This section finds, by CHGNet 0.3.0 calculations in the chgnet package, the biaxial strain in the (100) plane at which the density of MnFe4B2P (I4/mcm) comes within 0.007 g/cm³ of 7.298 g/cm³. Calculations are available only at -4.5, -3, -1.5 and 0 %.

Starting at −1.5 %, the value obtained is 7.251 g/cm³. It is known that stretching a crystal usually lowers its density. As the value so far is too low, the search continued with −4.5 %. The result was 7.328 g/cm³. A straight line through the last two runs reaches the target at about −3.3 %. The nearest available setting is −3 %, which gives 7.300 g/cm³. The deviation from the target 7.298 g/cm³ is within the tolerance, so the search stops here.